**The maximum zone-centre phonon frequency without LO shift of crystals that contain strontium and a search for a target value**

I have 12 crystals that contain strontium to choose from and want one with a maximum zone-centre phonon frequency without LO shift of 644.85 cm⁻¹, within 20.00 cm⁻¹. The maximum zone-centre phonon frequency without LO shift is calculated with optB88-vdW in CP2K 2026.2, candidate by candidate.

The table below gives the mean atomic mass of each candidate, which is known in advance.

```
candidate            mean atomic mass (u)
SrRu2O6 (P-31m)                      42.9
Sr2PCl (R-3m)                        60.4
SrRuN2 (P4/nmm)                      54.2
SrGa2 (P6/mmm)                       75.7
SrAl2 (cubic Laves)                  47.2
SrHg2As2 (R-3m)                     127.7
SrCa2As2 (P-3m1)                     63.5
Sr2MoO4 (I4/mmm)                     47.9
SrPCl (I4mm)                         51.3
Sr2HfO4 (I4/mmm)                     59.7
Sr2ZrO4 (I4/mmm)                     47.2
SrSiN2 (P4/nmm)                      35.9
```

I choose the next candidate using a trend from earlier results: in crystals that contain strontium, a higher mean atomic mass mostly comes with a lower maximum zone-centre phonon frequency without LO shift. The first candidate is Sr2ZrO4. Its maximum zone-centre phonon frequency without LO shift comes out as 600.67 cm⁻¹. That is too low, so I turn to a crystal with a lower mean atomic mass: SrRu2O6, whose mean atomic mass is 42.9 u. It gives 639.36 cm⁻¹. This is the crystal I was looking for, so the search ends here.